Which of 13 crystals that contain sodium has a longitudinal speed of sound of 7.04 km/s, within 0.10 km/s? To find out, the longitudinal speed of sound is calculated with SevenNet-l3i5+D3(BJ) in SevenNet for one candidate at a time. For each candidate, the volume per atom is already known from earlier calculations, and we list it below.

| candidate | volume per atom (Å³) |
|---|---|
| Na2InH4IO4 (P4/nmm) | 14.21 |
| NaCaBO3 (C2/c) | 12.18 |
| NaSbSe2 (R-3m) | 24.90 |
| NaNbO3 (R3c) | 12.24 |
| Na3ZrF8 (Cmcm) | 15.64 |
| RbNaTa2O6 (P4/mmm) | 12.86 |
| Na3LiS4 (P-3m1) | 19.40 |
| NaSn2BiO6 (P4/mmm) | 13.27 |
| Na2InH4BrO4 (P4/nmm) | 13.51 |
| Na2TaNbO6 (R3) | 12.09 |
| Na2La2Si3O10 (I4/mmm) | 10.65 |
| NaBiSe2 (R-3m) | 25.92 |
| NaLiAl2O4 (C2/m) | 8.82 |

We know from earlier results that, within crystals that contain sodium, a larger volume per atom usually comes with a lower longitudinal speed of sound, and we let this guide the choice.

For Na2InH4IO4, the first candidate, the calculation yields 3.79 km/s.

We are below the target, so a crystal with a smaller volume per atom comes next. For NaLiAl2O4, with 8.82 Å³, the value is 8.87 km/s.

From a straight line through the two latest results, the target should be near a volume per atom of 10.76 Å³. The nearest candidate left is Na2La2Si3O10, at 10.65 Å³, with a result of 5.90 km/s.

Here the search stops with no hit. The rule behind the search, applied to the results gathered so far, calls for a volume per atom between 8.82 Å³ and 10.65 Å³. No candidate left untried lies between these bounds. The best result obtained is still that of Na2La2Si3O10, which gave 5.90 km/s.